The biaxial strain in the (0001) plane is sought at which CdH2O2 (P-3m1) has an elastic constant C11 of 110.74 GPa within 0.50 GPa. Each run is a PBE+D3(BJ) calculation in Quantum ESPRESSO. The accessible settings are limited to -1, 0, +1 and +2 %.

At +1 %, the first result is 107.75 GPa. This is too low, and one run does not show which way to go, so a second run follows at −1 %. It gives 113.57 GPa.

By a straight line through the last two results, the target lies at about 0.0 %. Run at the nearest setting, 0 %: 110.93 GPa. The target 110.74 GPa is met within the tolerance, which ends the search after three runs.

The table lists every run above in the order in which it was made.

```
strain (%)  C11 (GPa)
1              107.75
−1             113.57
0              110.93
```